# Matching a target minimum direct gap within a set of crystals of space group Pm-3m that contain fluorine

The goal is a minimum direct gap of 4.80 eV, within 0.08 eV, among 10 crystals of space group Pm-3m that contain fluorine. The candidates are calculated one by one with PBE in Quantum ESPRESSO. Below is the volume per atom of every candidate as obtained in earlier calculations.

```
candidate  volume per atom (Å³)
BaSr3F8                   17.69
Sr3CaF8                   16.02
Ca3CdF8                   13.91
Sr3PbF8                   17.04
Ca3PbF8                   14.95
Ba3CdF8                   18.71
Zn3CdF8                   11.62
Mg3PbF8                   12.40
Ba3CaF8                   18.81
Ba3PbF8                   19.87
```

For crystals of space group Pm-3m that contain fluorine, earlier results suggest that the volume per atom and the minimum direct gap mostly rise together, so those with a larger volume per atom tend to have a larger minimum direct gap. This guides the choice.

A first calculation for Sr3CaF8 gives a minimum direct gap of 6.75 eV.

The target lies below this value. The next crystal should have a smaller volume per atom, and Zn3CdF8, at 11.62 Å³, is chosen. Its result is 3.15 eV.

Drawing a straight line through the two latest results suggests a volume per atom of roughly 13.64 Å³. The closest remaining crystal is Ca3CdF8, at 13.91 Å³, which yields 5.09 eV.

Because the result is too high, we choose Mg3PbF8 next, whose volume per atom of 12.40 Å³ is smaller. Its value is 4.99 eV.

The search ends here without a match. Going by the results so far and the rule that guided the search, the crystal we are after should have a volume per atom between 11.62 Å³ and 12.40 Å³, but none of the candidates we have not yet tried falls in that range. The closest result came from Mg3PbF8, at 4.99 eV.